**A target c-axis thermal expansion coefficient at 300 K among crystals of space group R-3m that contain sulfur**

Which of 9 crystals of space group R-3m that contain sulfur has a c-axis thermal expansion coefficient at 300 K of 11.9 ×10⁻⁶/K, within 0.9 ×10⁻⁶/K? Calculations with PET-OMAD-S in UPET are run for one candidate at a time.

For each candidate, earlier calculations provide the formation energy. They are summarised below.

```json
[
  {"candidate": "RbScS2", "formation energy (eV/atom)": -1.7835},
  {"candidate": "RbBiS2", "formation energy (eV/atom)": -0.8189},
  {"candidate": "NaInS2", "formation energy (eV/atom)": -0.9140},
  {"candidate": "KBiS2", "formation energy (eV/atom)": -0.8367},
  {"candidate": "CsBiS2", "formation energy (eV/atom)": -0.8226},
  {"candidate": "CsYS2", "formation energy (eV/atom)": -1.9176},
  {"candidate": "RbYS2", "formation energy (eV/atom)": -1.9200},
  {"candidate": "CsLuS2", "formation energy (eV/atom)": -1.7181},
  {"candidate": "InTlS2", "formation energy (eV/atom)": -0.5515}
]
```

The choice among candidates rests on a trend seen earlier for crystals of space group R-3m that contain sulfur. There, a larger c-axis thermal expansion coefficient at 300 K mostly accompanies a higher formation energy.

For the first candidate, CsLuS2, the c-axis thermal expansion coefficient at 300 K is 34.7 ×10⁻⁶/K. This result is too high. A crystal with a lower formation energy is taken next. This is CsYS2, with a formation energy of -1.9176 eV/atom, and it gives 10.7 ×10⁻⁶/K. This result is too low. A crystal with a higher formation energy is taken next. This is RbScS2, with a formation energy of -1.7835 eV/atom, and it gives 20.9 ×10⁻⁶/K. The search ends without a match. The results so far and the rule that guided the search put the formation energy of the wanted crystal between -1.9176 eV/atom and -1.7835 eV/atom. None of the untried candidates falls in that range. The closest result was that of CsYS2, at 10.7 ×10⁻⁶/K.